The question considered here is which of 15 films that contain titanium reaches an electron affinity of 3.03 eV to within 0.10 eV. Calculations in VASP 6.6.1 with r2SCAN address it, candidate by candidate. Earlier calculations provide the band gap for every candidate. These values are collected below.

| candidate | crystal structure | film | band gap (eV) |
|---|---|---|---|
| LaTi2TaO8(100) | I-4m2 | 10.6 Å | 3.134 |
| TiCoSb(110) | half-Heusler | 10.4 Å | 0.297 |
| CaTiO3(001) | Pnma | 8.0 Å | 2.637 |
| HfTiS4(010) | Pc | 18.6 Å | 0.888 |
| TiZnO3(0001) | R-3 | 13.8 Å | 3.553 |
| ZrTiO4(001) | C2/m | 7.2 Å | 3.318 |
| ZrHfTi2O8(010) | Imm2 | 10.1 Å | 2.180 |
| MgTi2O5(001) | Cmcm | 15.0 Å | 2.686 |
| TiSiO4(010) | Cmmm | 12.6 Å | 1.474 |
| TiSi3C4(11-20) | P3m1 | 7.8 Å | 0.997 |
| HfTiO4(100) | I-4m2 | 7.8 Å | 3.416 |
| TiGeO4(010) | Cmmm | 6.4 Å | 2.211 |
| TiRhAs(110) | half-Heusler | 8.2 Å | 0.208 |
| Sr2TiSnO6(100) | I4/m | 8.4 Å | 2.922 |
| TiCoBi(110) | half-Heusler | 8.4 Å | 0.386 |

In selecting candidates, use is made of the observation, based on earlier results for films that contain titanium, that a larger band gap is mostly associated with a smaller electron affinity. For TiRhAs(110), the first crystal considered, the electron affinity comes out as 3.98 eV. This value is too high, so a crystal with a larger band gap is considered next: TiSiO4(010), whose band gap is 1.474 eV. It gives 6.48 eV. The result for TiSiO4(010) moved away from the target, contrary to the rule of thumb, which shows that the band gap is not the only factor. Since the result exceeds the target, the next candidate is chosen with a larger band gap. This is HfTiO4(100), with a band gap of 3.416 eV, and its calculation yields 3.71 eV. To lower the result, a candidate with a larger band gap is selected, namely TiZnO3(0001) (3.553 eV). It yields 3.04 eV. As this value is within the tolerance of the target, the search is concluded, and this crystal is the one sought.